### A crystal with a target band gap among crystals of space group P4/nmm

The aim is to find which of 10 crystals of space group P4/nmm has a band gap of 0.526 eV, within 0.060 eV. The band gap is calculated for one candidate at a time, with revPBE in FLEUR. The structures were not relaxed at the level used here. They were relaxed beforehand with PBE.

The following table lists the mean atomic mass, which is known for every candidate.

```
candidate,mean atomic mass (u)
TaNb,136.9
CuBiSeO,91.9
CaClF,31.5
LuTiSi,83.6
BaZnSbF,85.9
BaZnNF,58.9
DyTiSi,79.5
SrAgOF,57.6
BaZnAsF,74.2
FeAgAs,79.5
```

Within crystals of space group P4/nmm, earlier results show a trend. Those whose mean atomic mass is higher mostly have a band gap that is smaller. This trend guides which candidate is taken next.

The search starts with LuTiSi, which gives 0.000 eV.

Being below the target, this calls for a candidate with a lower mean atomic mass. DyTiSi, at 79.5 u, gives 0.000 eV.

Since the result is too low, BaZnAsF is chosen next for its lower mean atomic mass of 74.2 u. It yields 0.334 eV.

A result that is too low calls for a lower mean atomic mass. The candidate BaZnNF has 58.9 u. It yields 1.619 eV.

The search ended after four runs without a match. The results so far and the rule that guided the search place the wanted crystal at a mean atomic mass between 58.9 u and 74.2 u. None of the untried candidates has a mean atomic mass in that interval. The closest result was that of BaZnAsF, at 0.334 eV.